The volume per atom of Si2GeO6 (C222) depends on the biaxial strain in the (001) plane. We seek the setting that gives 14.490 Å³, within 0.020 Å³, using calculations with PET-OMAD-S in UPET. The search is restricted to the settings at which runs can be performed, namely -1.6, -0.8, 0, +0.8 and +1.6 %.

The first run, at +1.6 %, gives 14.829 Å³.
As the value found so far is too high and stretching a crystal usually gives it more volume, the search continues with 0 %. The result at this setting is 14.665 Å³.
Drawing a straight line through the two most recent points, we expect the target at roughly -1.71 %. The closest setting we can use is -1.6 %. It gives 14.479 Å³.
This lies within the tolerance of the target, and the search ends here after three runs.